My aim is a crystal among 10 crystals of space group C2/m with a volume per atom of 27.4 Å³, give or take 1.0 Å³. I run PBE calculations in the unnamed plane-wave code for one candidate after another.

The following table lists the known mean atomic mass for each candidate.

```
candidate  mean atomic mass (u)
Al3BP4                     27.0
ZrHf2C3                    80.7
RuWO4                      58.2
Y4S3N2                     53.3
In                        114.8
CaPb2F6                    63.2
Hf3S5                      87.0
TiMo3Ge8                   76.4
Sr                         87.6
Bi2Te3                    160.2
```

Among crystals of space group C2/m, earlier results show that a higher mean atomic mass mostly goes with a larger volume per atom. I let this guide which candidate to try.

1. I started with Hf3S5. Its volume per atom comes out as 20.8 Å³.
2. The value is too low. So the next pick is In, whose mean atomic mass is higher, at 114.8 u. It gives 27.9 Å³.

This crystal is the one that matches the target of 27.4 Å³, so the search is complete.